We are looking among 9 crystals that contain hafnium for one with a minimum direct gap of 3.283 eV, give or take 0.200 eV. Candidates are calculated one by one with HSE06 in the unnamed code.

The mean nearest-neighbour distance for each candidate is already known from earlier calculations:

| candidate | structure | mean nearest-neighbour distance (Å) |
|---|---|---|
| HfS2 | P4_2/nmc | 2.526 |
| Li2HfF6 | P-31m | 2.017 |
| SrSc2HfO6 | P4/mmm | 2.121 |
| BaHfAl2O6 | R32 | 1.989 |
| Ba2HfTiO6 | P4/mmm | 2.168 |
| HfO2 | Pca2_1 | 2.062 |
| HfSiO4 | F-43m | 1.670 |
| HfO2 | P4_2/nmc | 2.064 |
| HfSe2 | P4_2/nmc | 2.663 |

For crystals that contain hafnium, earlier results point to a trend: as the mean nearest-neighbour distance goes up, the minimum direct gap mostly goes down. So a larger mean nearest-neighbour distance suggests a smaller minimum direct gap, and we pick accordingly.

Starting with HfO2 (P4_2/nmc), we get a minimum direct gap of 6.412 eV. Above target, so on to HfS2, where the mean nearest-neighbour distance is larger (2.526 Å). It gives 1.569 eV. Since the value is too low, we try Ba2HfTiO6, which has a smaller mean nearest-neighbour distance of 2.168 Å. Result: 3.449 eV. That matches the target of 3.283 eV, and the search ends with this crystal.